# The share of Al replaced by In that gives AlSiCN (P3m1) a chosen volume per atom

This entry records a search for the share of Al replaced by In at which AlSiCN (P3m1) attains a volume per atom of 11.7 Å³ to within 0.1 Å³, using MACE-MPA-0+D3(BJ) in MACE 0.3.16. For this question the available runs cover 0, 33.3, 66.7 and 100 % only.

At 100 %, the starting point, the calculation yields 12.5 Å³. Too high at the extreme setting, so the next run moves inward. At 66.7 % the result is 11.7 Å³. This result lies within the tolerance, and the search ends.